Calculations with PBEsol in VASP were used to find the pressure at which Fe2NiPd (P3m1) has a mean nearest-neighbour distance of 2.361 Å, within 0.008 Å. Calculations are available only at 0, 5, 10 and 15 GPa.

The first run, at 0 GPa, gave 2.511 Å. So far the result is too high. It is known that pressure usually brings the atoms closer together. The search therefore moves to 5 GPa. There the value is 2.492 Å. The last step went the right way but not far enough, so the next run was at 10 GPa, further on. It gave 2.474 Å. A further step in the same direction, to 15 GPa, gave 2.360 Å. This meets the tolerance. In total, the search required four runs.